### Target uniaxial stress of Ni3Si2Ge (Pm): search over strain along [001] under uniaxial stress

Runs with SevenNet-0 in SevenNet 0.13.0 determine at which strain along [001] under uniaxial stress the uniaxial stress of Ni3Si2Ge (Pm) comes to 0.701 GPa, within 0.060 GPa. Calculations can be run at -2, -1, +1 and +2 % only.

A first run at −2 % yields −0.485 GPa.

The current value is too low. It is known that more stretching needs more tensile stress. The next setting is therefore +1 %, giving 0.342 GPa.

The last two runs, joined by a straight line, put the target at about +2.3 %. The run at +2 %, nearest available, gives 0.709 GPa.

That is close enough to the target, so the search stops here.

The runs, in the order in which they were carried out, are as follows.

```
strain (%)	uniaxial stress (GPa)
-2	-0.485
1	0.342
2	0.709
```